Which of 10 films with (010) faces that contain tellurium has an electron affinity of 4.0 eV, within 0.1 eV? The electron affinity is calculated with HSE06@PBE in GPAW 26.7.0, one candidate at a time. Before these calculations, the structures were relaxed with a different method, PBEsol. For each candidate, the band gap is known from earlier work. The table collects these results.

```
candidate,crystal structure,film,band gap (eV)
Sn2TeS(010),Cm,4.3 Å,1.59
Bi2Sb2Te3S3(010),Cm,4.1 Å,2.08
Pb2TeS(010),C2/m,17.6 Å,1.18
Ge5Te4S(010),Cm,4.1 Å,0.91
Ge2SnTe2Se(010),Cm,4.2 Å,0.91
RbHfAgTe3(010),P2_1/m,8.3 Å,1.92
ZnBeTeS(010),Cm,9.7 Å,2.85
ZnCd2Te3(010),Imm2,20.2 Å,1.90
Ge3TeSeS(010),Cm,4.0 Å,1.43
Ge2SnTe3(010),Cm,6.4 Å,0.86
```

Earlier results for films with (010) faces that contain tellurium show that those with a larger band gap mostly have a smaller electron affinity. This guides the choice of candidate.

The first candidate is Ge2SnTe2Se(010). Its electron affinity comes out at 3.8 eV. This is too low. So a crystal with a smaller band gap is next: Ge2SnTe3(010), with a band gap of 0.86 eV. It gives 3.9 eV. This is the crystal that was sought.